## How the biaxial strain in the (0001) plane sets the volume per atom of GaInN2 (P3m1)

The task: find the biaxial strain in the (0001) plane at which GaInN2 (P3m1) has a volume per atom of 14.2 Å³, give or take 0.1 Å³. Calculations with MACE-MPA-0, run in MACE 0.3.16, will answer it. Before you choose, check which settings are available. The calculations exist only for 0, +1.5, +3 and +4.5 %.

As a first run, we take 0 %. This gives 13.9 Å³.

So far the value is too low. Since stretching a crystal usually gives it more volume, the next setting should lie on the side this points to, so we try +3 %. It gives 14.5 Å³.

A straight line through the last two runs reaches the target at about +1.5 %. The nearest available setting is +1.5 %, which gives 14.2 Å³.

We are now within the tolerance, which ends the search after three runs.